This section searches 13 crystals of space group Imma for a density of 7.708 g/cm³ within 0.400 g/cm³, calculating one candidate after another with PET-OMat-S in UPET 0.3.1.

For every candidate the mean atomic mass is available in advance:

```
candidate  mean atomic mass (u)
AlCoCu                    49.82
ZnSnH6                    23.77
TiTaMo                   108.26
Si4Sn                     46.21
NbW                      138.37
ScFeRh                    67.90
ScCoRh                    68.93
W2TeO9                    53.27
YZnIn                     89.70
PdPbO2                    86.40
TiVW                      94.22
Si5C2                     23.49
GdFePt                   136.06
```

For crystals of space group Imma, earlier results indicate that the density is mostly higher where the mean atomic mass is higher. The search uses this as a guide.

Run 1: GdFePt, 12.678 g/cm³. The result exceeds the target. The next candidate has a lower mean atomic mass: PdPbO2 (86.40 u), giving 9.098 g/cm³. A linear estimate gives about 67.12 u for the mean atomic mass required. Among the candidates not yet calculated, ScFeRh is closest at 67.90 u. Its result is 7.272 g/cm³. A straight line through the last two results puts the target at a mean atomic mass of about 72.32 u. Of the crystals left, ScCoRh comes nearest, with 68.93 u, and gives 7.593 g/cm³. This is the crystal sought. The search is complete after four runs.